## Screening crystals of three elements by minimum direct gap

Out of 15 crystals of three elements, we want one whose minimum direct gap comes to 5.10 eV, with a tolerance of 0.20 eV. The minimum direct gap is computed with r2SCAN in VASP 6.6.1, one candidate after another. We did not relax the structures with the same method. They had already been relaxed with PBEsol.

The following table gives the known mean atomic mass for each candidate.

```
candidate,mean atomic mass (u)
GaInO3 (R3c),46.5
Li2CuCl3 (P-3m1),30.6
Mg4TeSe3 (P3m1),57.7
Ta2Pb3O8 (C2),85.5
Zr2GeO6 (C222),39.0
HfTiO4 (P4/mmm),48.4
SrMg2As2 (P-3m1),57.2
Cu7AgO4 (P2/m),51.4
SnTeO4 (Cmmm),51.7
MgZnF4 (Cmmm),27.6
HfSiO4 (I4_1/amd),45.1
Sr2SO (P4/mmm),55.8
SiCO4 (I4_1md),17.3
Mg4Ta2Se9 (P-3c1),78.0
ZrSi3O8 (R3m),25.3
```

Within crystals of three elements, earlier results link the two properties. Crystals with a higher mean atomic mass mostly have a smaller minimum direct gap, and we pick the next candidate with this in mind.

The search begins with SiCO4. Its minimum direct gap is 5.77 eV.

Too high. We pick ZrSi3O8, whose mean atomic mass is higher at 25.3 u, and obtain 5.04 eV.

Its value is close enough to 5.10 eV, which makes it the crystal we wanted. The search took two runs.